Which of 9 films that contain tin has a surface energy of 0.997 J/m², within 0.030 J/m²? The surface energy is calculated with PBEsol in VASP 6.6.1, one candidate at a time.

Earlier calculations give the mean nearest-neighbour distance of each candidate, as listed in the table below.

```
candidate        crystal structure    film  mean nearest-neighbour distance (Å)
SnC(11-20)                    P3m1   5.3 Å                               1.8817
Tl2NiSnTe4(100)              I-42m   4.2 Å                               2.7520
PdSn4(001)                    Ccce   9.6 Å                               2.6915
Ni3Sn4(001)                   C2/m   5.0 Å                               2.5257
Ni3Sn2Sb2(001)                C2/m  15.3 Å                               2.5563
In3Au2Sn(11-20)                R3m   7.0 Å                               2.8024
In6Sn(100)                    C2/m  11.2 Å                               3.1732
Sn2TeSe(11-20)                R-3m   8.6 Å                               2.8217
MgSnO3(0001)                   R-3   4.7 Å                               1.9385
```

Earlier results for films that contain tin show that those with a larger mean nearest-neighbour distance mostly have a lower surface energy. This guides the choice.

First, In3Au2Sn(11-20) is calculated. The result is 0.677 J/m². The result is below the target. We therefore turn to a crystal with a smaller mean nearest-neighbour distance, namely Ni3Sn2Sb2(001) (2.5563 Å), and obtain 0.874 J/m². A straight line through the last two results puts the target at a mean nearest-neighbour distance of about 2.4026 Å. Among the remaining candidates, Ni3Sn4(001) comes nearest, with 2.5257 Å, and gives 1.021 J/m². Since this result lies within the tolerance, this crystal is the one sought.